### Exercise: tuning the density of MnSnO3 (R-3) through the biaxial strain in the (0001) plane

We want the biaxial strain in the (0001) plane at which MnSnO3 (R-3) has a density of 5.933 g/cm³. A deviation of up to 0.020 g/cm³ is acceptable. The calculations use rigid-ion Morse in LAMMPS 22 Jul 2025. The calculations are limited to the settings -3, -1.5, 0, +1.5 and +3 %.

At 0 %, the calculation gives 6.053 g/cm³. We have a value that is too high. It is known that stretching a crystal usually lowers its density. That points the search toward +1.5 %. With +1.5 % we obtain 5.945 g/cm³. The result agrees with the target 5.933 g/cm³ within the tolerance. We stop after two runs.